Which of 15 crystals of four elements has an effective electron mass of 0.62 mₑ, within 0.06 mₑ? We compute the effective electron mass one candidate at a time with PBEsol in GPAW.

The table lists the band gap of each candidate, taken from earlier calculations.

| candidate | structure | band gap (eV) |
|---|---|---|
| Ti2GeSnO8 | R3m | 3.7 |
| ScTaGe2O6 | Fm-3m | 1.6 |
| Al6Sb3As2P | Pmm2 | 0.4 |
| K5AuAsP | P6_3mc | 0.5 |
| NaTi2BiO6 | I-42m | 2.2 |
| Mg3Cd3Te5Se | Cm | 1.4 |
| Si2SnCO8 | P-4m2 | 3.2 |
| InPOF5 | C2/m | 2.9 |
| Li2VCuS4 | P-42m | 1.2 |
| Cs2Ba2BrCl5 | Cmmm | 4.5 |
| RbSr2AsI2 | P-6m2 | 0.8 |
| Cu6Hg3As4S12 | R3 | 0.4 |
| Zn2GePb2O8 | C2/m | 0.4 |
| SrCaTi2O6 | P4mm | 1.8 |
| MnZnAl4Te8 | C2 | 0.4 |

Following earlier results for crystals of four elements, in which a larger band gap mostly came with a larger effective electron mass, the choice is made accordingly.

We start with Cu6Hg3As4S12, which gives 0.09 mₑ. Since the value is too low, we pick ScTaGe2O6 with its larger band gap (1.6 eV) and obtain 0.28 mₑ. A straight line through the last two results puts the target at a band gap of about 3.7 eV. Closest among those left is Ti2GeSnO8 (3.7 eV), which gives 1.74 mₑ. By a straight line through the last two results, the target lies at a band gap of about 2.1 eV. The closest remaining crystal, NaTi2BiO6 (2.2 eV), gives 0.91 mₑ. A linear estimate from the last two results points to a band gap near 1.7 eV, so we take SrCaTi2O6 (1.8 eV), the nearest remaining, and get 0.59 mₑ. SrCaTi2O6 reaches 0.59 mₑ, which meets the target.